Aim of this series: pick out, from 10 crystals of space group P3m1 that contain cobalt, a crystal with a Fermi velocity of 2.892 ×10⁵ m/s within 0.060 ×10⁵ m/s, calculating one candidate at a time with r2SCAN in GPAW. The calculations started from structures already relaxed with PBEsol. Known beforehand, the mean atomic mass of each candidate is listed below.

| candidate | mean atomic mass (u) |
|---|---|
| MnCr2Co | 54 |
| MnCoRu2 | 79 |
| Co2IN | 65 |
| Co2NCl | 42 |
| MnCoNi2 | 58 |
| Co2NiRu | 69 |
| MnFe2Co | 56 |
| MnCoPt2 | 126 |
| AlCo | 43 |
| Co2BrN | 53 |

Earlier results for crystals of space group P3m1 that contain cobalt showed that those with a higher mean atomic mass mostly had a higher Fermi velocity. This guided the choice of candidates.

A first calculation on MnCr2Co gave a Fermi velocity of 2.428 ×10⁵ m/s. The last result was below the target. Next was Co2IN, chosen for its higher mean atomic mass of 65 u, and it gave 2.231 ×10⁵ m/s. The run on Co2IN did not follow the rule of thumb and took the result away from the target. Other factors besides the mean atomic mass were at work. The search went on. Result too low. Moved to a higher mean atomic mass with MnCoRu2 (79 u): 3.624 ×10⁵ m/s. From a straight line through the last two points, the target lay at a mean atomic mass of about 72 u. Co2NiRu, at 69 u, was the closest match left, and it gave 2.916 ×10⁵ m/s. The value fell within the tolerance, so the search ended with this crystal.